How the pressure sets the volume per atom of Cd5Te4Se (I4/mmm)

We look for the pressure that brings the volume per atom of Cd5Te4Se (I4/mmm) to 25.31 Å³, with a tolerance of 0.07 Å³. The calculations use LDA as implemented in CP2K 2026.2. Runs are only possible at the following settings: 0, 1, 2, 3 and 4 GPa.

The search begins at 2 GPa, with a result of 24.99 Å³. So far the value is too low. Since pressure lowers the volume per atom, the next run moves to the side that this points to, with 1 GPa, and gives 25.35 Å³. This meets the tolerance, and the search ends here, having taken two runs in total. If we interpolate between the runs, the point where the result equals 25.31 Å³ lies near 1.11 GPa.